### Biaxial strain in the (100) plane needed for a chosen density in Si4Ge (Cm)

The aim here is to find the biaxial strain in the (100) plane at which Si4Ge (Cm) has a density of 3.022 g/cm³, to within 0.004 g/cm³. The runs were done with Tersoff in LAMMPS. Bear in mind that we can only look at -1, -0.5, 0, +0.5 and +1 %, since those are the settings for which runs can be done here.

The search begins at 0 %, which gives 2.994 g/cm³.

The value so far is too low. Since stretching a crystal usually lowers its density, the next setting to try is -0.5 %, which gives 3.014 g/cm³.

The last step went the right way but not far enough, so the next run is at -1 %, further on. It gives 3.035 g/cm³.

The search ends without a match. Settings -1 % and -0.5 % sit next to each other and bracket the target of 3.022 g/cm³, yet both miss it by more than the tolerance. Of the two, -0.5 % comes closest at 3.014 g/cm³, and linear interpolation puts the target at roughly -0.69 %.